Which of 8 crystals that contain sulfur has a density of 5.94 g/cm³, within 0.10 g/cm³? The density is calculated for one candidate at a time with revPBE in VASP 6.6.1. Each candidate is listed below together with its known mean atomic mass.

```
candidate    structure  mean atomic mass (u)
ZnS             P6_3mc                    49
ZnS           wurtzite                    49
ZrS          rock salt                    62
PbS          CsCl type                   120
BaS          rock salt                    85
MnS        zinc blende                    43
HgS        zinc blende                   116
ZnS        zinc blende                    49
```

In earlier results for crystals that contain sulfur, the mean atomic mass and the density mostly rise together, so that a higher mean atomic mass tends to accompany a higher density. This informs the choice of candidate.

The search starts with ZnS (zinc blende), and the result is 3.90 g/cm³.

Being too low, the last result points to a higher mean atomic mass. BaS, with 85 u, is calculated next and gives 4.07 g/cm³.

The value lies below the target. Moving to a higher mean atomic mass, the next choice is PbS (mean atomic mass: 120 u), with the result 7.93 g/cm³.

The result is too high, so a crystal with a lower mean atomic mass is taken next: HgS, with a mean atomic mass of 116 u. It gives 6.94 g/cm³.

Result: no crystal found. Judging by the results so far and the rule that guided the search, the mean atomic mass of the sought crystal is expected to lie between 85 u and 116 u. No untried candidate lies in this interval. The closest result was 6.94 g/cm³, for HgS.